Finding the strain along [100] under uniaxial stress that gives TiPtSiGe (Pmn2_1) a chosen volume per atom

Suppose we need the volume per atom of TiPtSiGe (Pmn2_1) to be 16.30 Å³, within 0.01 Å³. We find the strain along [100] under uniaxial stress that achieves this by calculating with PET-OMat-S in UPET at one setting after another. The available settings are 0, +1, +2 and +3 %. Any answer therefore has to be one of these values.

Our first calculation is at 0 %. The result is 16.23 Å³. The result so far is too low. Since stretching a crystal usually gives it more volume, the next setting should lie on the side that corrects this, so we ran +1 %, which gave 16.26 Å³.

Drawing a straight line through the last two results, we expect the target near +2.3 %. We take the closest setting we can, +2 %, and get 16.30 Å³. That is close enough to the target of 16.30 Å³, and no further runs were needed. In total the search took three runs.

To see the runs side by side, the table below gives each of them in the order it was carried out.

\begin{tabular}{lr}
\hline
strain (\%) & volume per atom (Å³) \\
\hline
0 & 16.23 \\
1 & 16.26 \\
2 & 16.30 \\
\hline
\end{tabular}